### Finding the right electron affinity among films that contain oxygen

We look for a crystal with an electron affinity of 6.1 eV, within 0.1 eV, among 11 films that contain oxygen, calculating one candidate after another with vdW-DF2 in SIESTA. The structures used here come from an earlier relaxation with PBEsol, a different method from the one used for the values.

The table that follows sets out the band gap for each candidate, taken from earlier calculations.

```
candidate	crystal structure	film	band gap (eV)
In2Ge2O7(110)	C2/m	5.2 Å	1.413
Ga2O3(100)	C2/m	17.9 Å	2.155
Mg2SiSnO6(100)	–	10 Å, Sn at the surface	2.333
ZrHfO4(001)	P2_1/c	5.4 Å	3.351
KIO3(010)	P2_1/m	9.6 Å	3.309
Sc2O3(0001)	R-3c	7.1 Å	4.814
In2O3(001)	C2/m	13.2 Å	0.689
InGaZnO4(11-20)	R3m	8.3 Å	1.486
MgGeO3(001)	C2/c	10.2 Å	2.394
LuVO4(001)	I4_1/a	5.5 Å	2.968
YTaO4(010)	P2/c	10.8 Å	4.099
```

The choice is guided by what earlier results show for films that contain oxygen: those with a larger band gap mostly have a smaller electron affinity.

We start with Ga2O3(100), which gives 5.2 eV. The last result is too low. Going to a smaller band gap means In2O3(001), with 0.689 eV, and its result is 6.1 eV. That settles it: this is the crystal that meets the target of 6.1 eV.